The target is a band gap of 0.52 eV for Sn2SeS3 (P3m1), within 0.01 eV. The corresponding biaxial strain in the (0001) plane is located by a sequence of PBE+D3(BJ) calculations in Quantum ESPRESSO. Calculations can be carried out only at -1, -0.5, 0, +0.5 and +1 %.

The initial run is made at 0 % and yields 0.60 eV. As the result is too high and its dependence on the setting is not yet known, a second run follows at -1 %, which yields 0.52 eV. This value meets the target of 0.52 eV within the tolerance, and no further run is needed.